**Strain along [0001] under uniaxial stress required for a target transverse strain in MoN (P6_3mc)**

The question here is at which strain along [0001] under uniaxial stress the transverse strain of MoN (P6_3mc) reaches -0.89 %, within 0.10 %. Calculations with PBEsol in SIESTA are used to answer it. Only the settings -3, -1.5, +1.5 and +3 % can be used for the calculations.

The search begins at -1.5 %. The result is 0.49 %. The value so far is too high. Since a crystal that is stretched in one direction usually shrinks across it, the next run moves to +3 %, which gives -0.87 %. With this result inside the tolerance, the search for -0.89 % is complete after two runs.